Which of 12 crystals that contain selenium has a density of 2.834 g/cm³, within 0.100 g/cm³? The density is calculated with PBEsol+D3(BJ) in GPAW 26.7.0, one candidate at a time.

The mean atomic mass of each candidate is already known:

\begin{tabular}{lrr}
\hline
candidate & structure & mean atomic mass (u) \\
\hline
ZnCdSeS & Pmm2 & 72 \\
ZnSe & rock salt & 72 \\
Zn2TeSe & P-4m2 & 84 \\
Se3S & Im-3m & 67 \\
Mg2SeS & P-4m2 & 40 \\
CdHgSeS & Pmm2 & 106 \\
BeCd3TeSe3 & P3m1 & 89 \\
Ga4TeSe2S & P3m1 & 75 \\
CdSe & wurtzite & 96 \\
MgZn2SeS2 & P3m1 & 50 \\
Li2Ga2TeSe3 & C2 & 65 \\
Zn4TeSe3 & P3m1 & 78 \\
\hline
\end{tabular}

Earlier results for crystals that contain selenium show that a higher mean atomic mass mostly goes with a higher density. This guides the choice of candidates.

Se3S is calculated first and gives 5.670 g/cm³. Too high. Next is a crystal with a lower mean atomic mass: Mg2SeS, at 40 u. It gives 2.814 g/cm³. This meets the target within the tolerance, so the search ends here with this crystal.